Finding a crystal with a chosen minimum direct gap among crystals of space group P3m1

Which of these 9 crystals of space group P3m1 has a minimum direct gap of 1.019 eV, within 0.070 eV? We calculate the minimum direct gap for one candidate at a time, using LDA in GPAW 26.7.0. Here is the volume per atom for each candidate, as found in earlier calculations:

| candidate | volume per atom (Å³) |
|---|---|
| LaLuO3 | 13.9 |
| MgZnCdTe3 | 30.5 |
| MgZnCd2Te4 | 31.0 |
| BeCdTeSe | 24.1 |
| MgZnCd2Se4 | 25.1 |
| MgZnCd2S4 | 21.9 |
| Ga4Se3S | 22.8 |
| Mg8SeS7 | 22.2 |
| ZnCd3S4 | 22.4 |

Earlier results for crystals of space group P3m1 show that those with a larger volume per atom mostly have a smaller minimum direct gap. We use this to guide our choice.

1. The first candidate is Mg8SeS7, which gives 2.701 eV.
2. Too high. So we look for a larger volume per atom and choose MgZnCdTe3, at 30.5 Å³. Its result is 0.982 eV.

We have found our crystal, so the search is finished.